# Finding the thickness of a film with (0001) faces that gives Co (hcp) a chosen mean nearest-neighbour distance

We want the thickness of a film with (0001) faces that brings the mean nearest-neighbour distance of Co (hcp) to 2.451 Å, to within 0.002 Å. Calculations with PET-OMat-S in UPET are used to find it. The workflow can run calculations only at 4, 7.9, 11.9 and 15.9 Å.

The search begins with a run at 7.9 Å, which gives 2.432 Å. The result lies below the target. A second run at 11.9 Å is needed to find the direction, and it gives 2.444 Å. The result moved toward the target without reaching it, so the next run goes further, to 15.9 Å, and gives 2.450 Å. This meets the target within the tolerance, and the search is complete after three runs.